At which biaxial strain in the (110) plane does the volume per atom of CsScBr2Cl (P4/mmm) come to 30.90 Å³, within 0.04 Å³? Calculations with PET-MAD-S 1.6 in UPET answer the question. Runs exist only at the following settings: 0, +0.75, +1.5 and +2.25 %.

A first run at 0 % returns 30.37 Å³.

So far the result is too low. Because stretching a crystal usually gives it more volume, the next run uses +1.5 % and obtains 30.89 Å³. This lies within the tolerance, so the search stops.